Finding the share of Zn replaced by Ni that gives ZnPt (P4/mmm) a target density

Here we search for the share of Zn replaced by Ni that brings the density of ZnPt (P4/mmm) to 15.330 g/cm³ within 0.070 g/cm³, using MACE-MPA-0 in MACE 0.3.16. Keep in mind that runs are possible only at 0, 33.3, 66.7 and 100 %.

The first run, at 66.7 %, gives 15.460 g/cm³.

We are above the target and need a second point to find the direction. At 0 % the result is 14.834 g/cm³.

The target lies between the results at 0 % and 66.7 %, so we try 33.3 %, which lies between them. It gives 15.134 g/cm³.

Neither 33.3 % nor 66.7 % comes within the tolerance, although the target of 15.330 g/cm³ lies between their results. The closest is 66.7 %, with 15.460 g/cm³. A straight line between the two results reaches 15.330 g/cm³ at about 53 %.